Band gap of Al2O3 (R-3c) as a function of biaxial strain in the (0001) plane

This experiment determines, with G0W0@PBE in VASP, the biaxial strain in the (0001) plane at which Al2O3 (R-3c) has a band gap within 0.040 eV of 9.083 eV. The crystal structures had been relaxed beforehand with PBE. The protocol allows calculations at -3.6, -2.4, -1.2 and 0 % and at no intermediate or further settings.

Run 1, at 0 %, gives 8.511 eV. Since the result at the extreme setting was already too low, the search continues on the one remaining side with −1.2 %, which gives 8.823 eV. Estimate (straight line through the last two runs): about −2.2 %. Next run at −2.4 %, nearest available. Result: 9.062 eV. The value is within the tolerance, which ends the search after three runs.